Screening crystals of two elements by band gap

Of 13 crystals of two elements, we looked for one with a band gap of 0.470 eV to within 0.100 eV, calculating the band gap with HSE03 in VASP 6.6.1 for one candidate at a time. All structures had first been relaxed with PBE+D3(BJ). The known mean atomic mass of all candidates is given below.

| candidate | structure | mean atomic mass (u) |
|---|---|---|
| Bi2Te3 | R-3m | 160.15 |
| NbS2 | P6_3/mmc | 52.34 |
| Sb2O3 | Pccn | 58.30 |
| Sb10Te3 | R-3m | 123.11 |
| Sb2Te3 | R-3m | 125.26 |
| WSe2 | P6_3/mmc | 113.93 |
| CdSe | wurtzite | 95.69 |
| PtSe2 | CdI2 type | 117.67 |
| WSe3 | P-42_1m | 105.19 |
| HfSe2 | Pa-3 | 112.14 |
| HfCl4 | P2/c | 64.06 |
| ZrS2 | CdI2 type | 51.78 |
| InSe | P-6m2 | 96.90 |

For crystals of two elements, a higher mean atomic mass had mostly come with a smaller band gap in earlier results, so the search followed that trend.

The first candidate was Sb10Te3, with a band gap of 0.000 eV. This was too low, so the next candidate had a lower mean atomic mass: HfSe2, at 112.14 u. It gave 0.418 eV. This crystal was the one sought, which ended the search.